The question is which of 14 crystals of space group Cm reaches a longitudinal speed of sound of 4.669 km/s to within 0.100 km/s. Candidates are calculated one after another with MACE-MPA-0 in MACE. For each candidate the mean atomic mass is known in advance. The table gives these values.

```
candidate,mean atomic mass (u)
Na4Mg4SbP3,33.66
AlGa2In3As6,80.03
Mg2Zn3CdO6,37.76
Zr3Hf4TiO4,91.62
Y2SiGeO7,35.50
MgTi2ZnO6,28.14
B3AsPN,25.39
Al3Ga3As2P4,46.99
AlGaInAs3,72.72
Ta3Nb4VC5N3,66.72
Al2GaSb3As4P2,70.88
MgZn3CdO5,41.28
Si2Ge3Sn,65.46
SiGePb,102.64
```

For crystals of space group Cm, previous results show that the longitudinal speed of sound is mostly lower where the mean atomic mass is higher. The next candidate is chosen with this in mind.

AlGa2In3As6 is calculated first, giving a longitudinal speed of sound of 4.228 km/s.

Since the value lies below the target, AlGaInAs3 is chosen for its lower mean atomic mass of 72.72 u. Its result is 4.530 km/s.

On a linear estimate the target corresponds to a mean atomic mass of about 69.36 u. Among those left, Al2GaSb3As4P2 lies closest with 70.88 u. Its result is 4.101 km/s.

The outcome for Al2GaSb3As4P2 runs counter to the expected tendency. Clearly more than the mean atomic mass matters here. The search is continued. Since the value lies below the target, Si2Ge3Sn is chosen for its lower mean atomic mass of 65.46 u. Its result is 4.764 km/s.

The result matches the target of 4.669 km/s, so this crystal is the one looked for, found after four runs.